We want to know at which strain along [110] under uniaxial stress the density of La3TiAl2O9 (P4/mmm) comes to 6.38 g/cm³, allowing 0.01 g/cm³ either way. PBE calculations in VASP 6.6.1 will tell us. The available runs cover -2, -1, 0, +1 and +2 %, and no other settings.

The first run, at +2 %, gives 6.29 g/cm³. The current value is too low. We know that stretching a crystal usually lowers its density. That points to 0 % as the next setting, and it gives 6.35 g/cm³.

From a straight line through the last two points, the target should lie near −1.0 %. The closest setting we can use is −1 %, and there the result is 6.38 g/cm³. That is close enough to the target of 6.38 g/cm³, and we stop after three runs.